## Search over strain along [001] under uniaxial stress for the minimum direct gap of SiGe2SnO8 (Immm)

At which strain along [001] under uniaxial stress does the minimum direct gap of SiGe2SnO8 (Immm) reach 1.86 eV, within 0.01 eV? Calculations with PBEsol in VASP answer this. Values are available at 0, +1.5, +3 and +4.5 %. Other settings have no entries.

We start at 0 %. This gives 1.93 eV.
The first run used a setting at one end of the range. Its result was too high. Only settings on one side are left. The next run uses +1.5 % and gives 1.89 eV.
A linear estimate places the target at about +2.6 %. So the next run is at +3 %, which gives 1.86 eV.
This is close enough to 1.86 eV. The search is complete.